We calculate the effective hole mass of 10 crystals of three elements one by one with optB88-vdW in SIESTA until one lands within 0.03 mₑ of 1.23 mₑ. The following table gives the band gap of the candidates, taken from earlier calculations.

| candidate | structure | band gap (eV) |
|---|---|---|
| ZnPb2F6 | I4/mmm | 3.96 |
| InPO3 | R3m | 0.58 |
| ZnCdSe2 | P-3m1 | 0.80 |
| HfPtS4 | P2/m | 0.63 |
| Cu3AgO2 | R-3m | 0.65 |
| Ag3AuCl4 | P-43m | 0.86 |
| GeSn3Se4 | Pm | 0.71 |
| Mg6Se5S | R3 | 2.77 |
| RbNaS3 | Cmc2_1 | 1.11 |
| Ta2CdO6 | C2/m | 3.69 |

Within crystals of three elements, a larger band gap mostly means a larger effective hole mass, as earlier results show. This trend steers the selection.

Starting with HfPtS4, we obtain 0.58 mₑ. The value undershoots, so we select Mg6Se5S, whose band gap of 2.77 eV is larger. This gives 0.67 mₑ. To raise the value, we pick a crystal with a larger band gap, ZnPb2F6 at 3.96 eV. It gives 1.21 mₑ. That result matches the target within the tolerance, and this crystal is the one the search looks for.